## Matching a target effective hole mass within crystals of four elements

This section searches 15 crystals of four elements for an effective hole mass of 0.741 mₑ, with a tolerance of 0.020 mₑ. The effective hole mass is calculated for each candidate in turn, with LDA in GPAW with local orbitals. Structural relaxation was done beforehand with r2SCAN+rVV10, a different method from that of the calculations themselves.

Earlier calculations provide the band gap for all candidates, shown in the table.

| candidate | band gap (eV) |
|---|---|
| Pb4TeSe2S (Pm) | 0.364 |
| GeBi4Te6S (P-3m1) | 0.435 |
| Sn4Te2SeS (Pm) | 0.310 |
| Ge8Te3Se4S (Pm) | 0.653 |
| Pb8Te3Se4S (Pm) | 0.313 |
| Sn4TeSe2S (Pm) | 0.508 |
| Sn8Te3Se4S (Pm) | 0.557 |
| ScGe2SbTe5 (P3m1) | 0.435 |
| Ge3SnTeSe3 (Pm) | 0.517 |
| GeAs4Te6S (P-3m1) | 0.361 |
| Ge2Sn2Te3Se (Pm) | 0.321 |
| SnPbSeS (Amm2) | 0.482 |
| ScPbPI2 (P-6m2) | 0.779 |
| Ge4TeSe2S (Pm) | 0.739 |
| Ge4Te2SeS (Pm) | 0.314 |

In earlier results for crystals of four elements, band gap and effective hole mass have mostly risen together, a larger band gap going with a larger effective hole mass. This helps decide which candidate to try.

First, GeAs4Te6S is calculated. Its effective hole mass is 0.272 mₑ.

To bring the value up, a crystal with a larger band gap is chosen: Sn8Te3Se4S, at 0.557 eV. It gives 0.357 mₑ.

Too low, so ScPbPI2 is tried next, with a larger band gap of 0.779 eV. Its result is 0.755 mₑ.

This crystal is the one that was looked for, so the search ends after three runs.